### Searching crystals of space group C2 for a target formation energy

Using VASP with PBEsol, we calculate the formation energy of 13 crystals of space group C2 one at a time, until one reaches -0.41 eV/atom within 0.10 eV/atom. Below, each candidate is listed with its volume per atom from earlier calculations.

```
candidate    volume per atom (Å³)
Ga4N3F3                      10.8
KInH2O2                      13.8
Cd2As3P                      23.9
CdHg2Se3                     25.3
HfTi2O6                      20.8
AlCuBi2P2                    21.9
Ga2In4As5N                   23.7
HfSi2GeO8                    17.2
La3Y3Ta2O14                  14.0
Si2GeS6                      21.5
AuSbP2O7                     13.5
Ta3Nb3PN5                    11.5
Si3PbO8                      15.4
```

Earlier results for crystals of space group C2 show that those with a larger volume per atom mostly have a higher formation energy. This guides the choice of candidates.

The first candidate is AlCuBi2P2, with a formation energy of 0.06 eV/atom.

Too high. Moving to a smaller volume per atom, we try HfTi2O6 (20.8 Å³) and get -3.12 eV/atom.

The linear estimate from the last two results is a volume per atom of about 21.7 Å³. Si2GeS6, with 21.5 Å³, is nearest among those left and gives -0.46 eV/atom.

Here the search ends, since this is the crystal that was looked for.